The aim is to find the pressure at which ZrHf2O6 (Immm) has a minimum direct gap of 5.598 eV, to within 0.005 eV. Calculations use HSE06@PBE in GPAW. All structures had first been relaxed using r2SCAN. The available settings are 0, 3, 6 and 9 GPa. No other settings can be run.

A first calculation at 0 GPa yields 5.491 eV. The first run used a setting at one end of the range. Its result was too low. Only settings on one side remain, so the next run uses 3 GPa. It gives 5.527 eV.

From a straight line through the last two points, the target lies at about 8.9 GPa. The run at 9 GPa gives 5.595 eV. This value is within the tolerance of the target. The search took three runs in total.